At which share of Sn replaced by Pb does the lattice parameter a of SnSe (single layer) come to 4.405 Å, within 0.006 Å? Calculations with MACE-MPA-0 in MACE are used to answer this. Runs are possible at 0, 25, 50, 75 and 100 % only, so the answer has to be one of these settings.

The search begins at 50 %, with a result of 4.365 Å. The result lies below the target. To find out which way to move, the next run is made at 0 %, which gives 4.275 Å. According to a straight line through the two latest runs, the target should be met near 72 %. The nearest setting, 75 %, gives 4.393 Å.

Further along in the same direction, the run at 100 % gives 4.407 Å. That result lies close enough to 4.405 Å, so no further run is needed. By interpolating between the runs, the setting that gives exactly 4.405 Å comes to about 96.4 %.

In the table below, the runs described so far are listed in the order in which they were carried out.

```
share replaced (%)  a (Å)
50                  4.365
0                   4.275
75                  4.393
100                 4.407
```